Searching crystals that contain indium for a chosen maximum zone-centre phonon frequency without LO shift

The task is to pick from 12 crystals that contain indium the one whose maximum zone-centre phonon frequency without LO shift is 175.2 cm⁻¹, to within 10.0 cm⁻¹. Each candidate in turn is calculated with SevenNet-l3i5, using SevenNet 0.13.0.

The table below shows the bulk modulus of each candidate, as found in earlier calculations.

```
candidate	bulk modulus (GPa)
AlIn6Sb7 (R3)	38.03
GaIn3As2N2 (R3m)	73.99
In2Pd3PCl (R3m)	64.05
In4SbAs2P (R3m)	43.92
YSc2In2N5 (Imm2)	167.62
In5As2P3 (R3m)	53.30
Al2In3As3P2 (Cm)	58.61
GaIn2Sb3 (P3m1)	34.69
In8PN7 (Cm)	112.55
Lu3In2N5 (C2/m)	174.25
InAg2BS4 (I-4)	64.85
AlIn2B2P5 (Cm)	86.19
```

Among crystals that contain indium, those with a higher bulk modulus mostly have a higher maximum zone-centre phonon frequency without LO shift, according to earlier results. The search follows this. The first candidate is YSc2In2N5. Its maximum zone-centre phonon frequency without LO shift comes out as 559.0 cm⁻¹. The value is too high. Next comes In5As2P3, whose bulk modulus is lower, at 53.30 GPa. It gives 329.1 cm⁻¹. That is too high. So we take a crystal with a lower bulk modulus: GaIn2Sb3, at 34.69 GPa. It gives 171.8 cm⁻¹. So this crystal is the one. The search took three runs.